The question here is simple: which biaxial strain in the (001) plane gives NaAlSi (P4/nmm) an in-plane stress of 2.08 GPa, to within 0.20 GPa? We answer it step by step with PBEsol calculations in VASP. You cannot pick any setting you like, though. A run can be carried out at -2, -1, +1 and +2 % only.

Starting at +1 %, we obtain 1.05 GPa. With the value currently too low, we can use the fact that more stretching needs more tensile stress. This points us to +2 %, which gives 1.98 GPa. We have found it: +2 % gives 1.98 GPa, close enough to 2.08 GPa.